The task is to find, among 8 sheets that contain titanium, a crystal whose ionisation energy is 10.39 eV within 0.02 eV. Each candidate is computed in turn with PBEsol in GPAW. These values were computed on structures relaxed beforehand with PBE. For each candidate, the band gap from earlier calculations is listed here.

| candidate | band gap (eV) |
|---|---|
| Ti3Se5S | 0.503 |
| Hf2TiSeS5 | 0.387 |
| TiSnF8 | 3.846 |
| Hf3TiSe8 | 0.167 |
| ZrTiPtS6 | 0.870 |
| ZrTiSnS6 | 0.468 |
| ZrHfTiS6 | 0.707 |
| TiSn3SeS7 | 0.475 |

Among sheets that contain titanium, earlier results show that the ionisation energy is mostly higher where the band gap is larger. This rule guides the search.

Starting with ZrTiSnS6, the calculation gives an ionisation energy of 6.46 eV. To bring the value up, the next candidate has a larger band gap: TiSnF8 (3.846 eV). It returns 10.39 eV. Since this crystal meets the target, the search is complete after two runs.